## Films with (100) faces that contain oxygen: picking a crystal with the desired electron affinity

The task is to find, among 16 films with (100) faces that contain oxygen, one whose electron affinity is 5.31 eV within 0.20 eV. The electron affinity comes from PBEsol calculations in Quantum ESPRESSO 7.5, run for one candidate at a time. These runs start from structures that had already been relaxed with PBE. For each candidate, the band gap from earlier calculations is as follows.

```
candidate       crystal structure                     film  band gap (eV)
Si3GeO8(100)                 Cmmm                    9.1 Å          2.868
TiSiO4(100)                  Cmmm                    9.4 Å          0.636
ZrHfO4(100)                 I-4m2                    8.0 Å          3.910
YTaO4(100)                  I-4m2                    4.0 Å          4.349
LaNbSi2O8(100)              I-4m2                   10.4 Å          2.380
Al2O3(100)                      –  12 Å, Al at the surface          4.216
SrZrO3(100)                  Pnma                   11.8 Å          3.576
CO2(100)                 P4_12_12                    8.2 Å          5.002
TiGeO4(100)                  Cmmm                   16.2 Å          1.154
MgGeO3(100)                  C2/m                   11.6 Å          1.713
ZrO2(100)                P4_2/mnm                    9.8 Å          3.864
Hf2SO3(100)                     –   10 Å, S at the surface          1.970
Al3InO6(100)                    –  12 Å, In at the surface          3.005
Si3S2O4(100)                    –    8 Å, S at the surface          4.461
TiO2(100)                  rutile                   13.9 Å          2.177
SnO2(100)                  rutile                   14.5 Å          1.132
```

For films with (100) faces that contain oxygen, earlier results link a larger band gap to a smaller electron affinity in most cases. This is used to pick the next candidate. I started with Si3GeO8(100) and got an electron affinity of 4.90 eV. The last result lies below the target. Going to a smaller band gap, the choice is TiO2(100) with 2.177 eV, giving 5.42 eV. This is close enough to 5.31 eV, and the search ends here after two runs.